The target is a density of 10.040 g/cm³ for CuAu3Sn4 (P-3m1), within 0.020 g/cm³. The corresponding biaxial strain in the (0001) plane is located by a sequence of PET-OMat-S calculations in UPET. Only the settings -2, -1, 0, +1 and +2 % are accessible to the calculations.

The initial run is made at 0 % and yields 10.307 g/cm³. The current value is too high. It is known that stretching a crystal usually lowers its density. The search therefore moves to +2 %, which yields 10.051 g/cm³. With this result inside the tolerance, the search ends.